We ask at which biaxial strain in the (010) plane the volume per atom of CdSeO3 (Pnma) reaches 13.79 Å³, within 0.01 Å³. PBEsol calculations in VASP answer this. Calculations are available only at 0, +0.8, +1.6 and +2.4 %.

At 0 %, the result is 13.53 Å³.

So far the value is too low. The next setting is +1.6 %, chosen because stretching a crystal usually gives it more volume. It gives 13.70 Å³.

Drawing a straight line through the last two results points to about +2.45 %. At the nearest setting, +2.4 %, the result is 13.79 Å³.

The result lies within the tolerance. The search ends after three runs.